Tuning the volume per atom of Al2InN3 (Cm) by share of Al replaced by Ga

The task is to determine the share of Al replaced by Ga that brings the volume per atom of Al2InN3 (Cm) to 12.78 Å³, allowing a deviation of 0.04 Å³. Each run is a PBE calculation in VASP. Consider only 0, 25, 50, 75 and 100 %, since runs at any other setting are not possible here.

A first calculation at 25 % gives 12.44 Å³. The first value lies below the target. A second run at 0 % is needed to find the direction, and it yields 12.24 Å³. A linear estimate based on the last two runs gives about 68 %. At 75 %, the nearest available setting, the result is 12.88 Å³. The results at 25 % and 75 % bracket the target. A run at 50 % follows and gives 12.66 Å³. The search ends without a setting that meets the target 12.78 Å³. The results for the neighbouring settings 50 % and 75 % bracket it, yet both lie outside the tolerance. Setting 75 % comes closest, with 12.88 Å³. By linear interpolation, the target would be reached at about 64 %.